Among 13 crystals that contain yttrium we look for a crystal whose band gap is 0.89 eV to within 0.20 eV. Each candidate is calculated separately with PBEsol, using VASP. The mean atomic mass of each candidate is already known and listed below.

| candidate | structure | mean atomic mass (u) |
|---|---|---|
| YAlGaN3 | I4mm | 37.94 |
| LaYV2O8 | I-4m2 | 38.14 |
| Y2MnCo2Ni | Pmma | 68.22 |
| YAlO3 | R-3c | 32.78 |
| Y2AlGaP4 | Cm | 49.80 |
| YAl5N6 | P3m1 | 25.65 |
| YScGaN3 | I4mm | 40.93 |
| SrYPb6 | Fm-3m | 177.47 |
| LaYSi2O7 | C2/m | 36.00 |
| La2YAlO6 | P4/mmm | 48.97 |
| GdYCuO4 | Cmcm | 53.39 |
| Y6NiI10 | P-1 | 109.48 |
| YH3O3 | P6_3 | 19.99 |

For crystals that contain yttrium, earlier results suggest that a higher mean atomic mass usually comes with a smaller band gap, so the choice follows that trend. The search begins with Y6NiI10, and the result is 0.28 eV. The result is below the target. The next candidate should have a lower mean atomic mass, and Y2MnCo2Ni (mean atomic mass 68.22 u) gives 0.00 eV. The result for Y2MnCo2Ni departs from the expected trend and takes the value away from the target, so the mean atomic mass cannot be all that matters. The search continues. Since the value falls short of the target, we turn to a crystal with a lower mean atomic mass, La2YAlO6 (48.97 u). Its result is 1.70 eV. Linear estimate from the last two results: the target should lie at a mean atomic mass near 58.14 u. The closest remaining candidate is GdYCuO4, with 53.39 u. Its result is 0.00 eV. The last value is too low. Choosing a lower mean atomic mass leads to Y2AlGaP4, with a mean atomic mass of 49.80 u, which gives 0.80 eV. Its result lies within the tolerance, so this is the crystal that was looked for.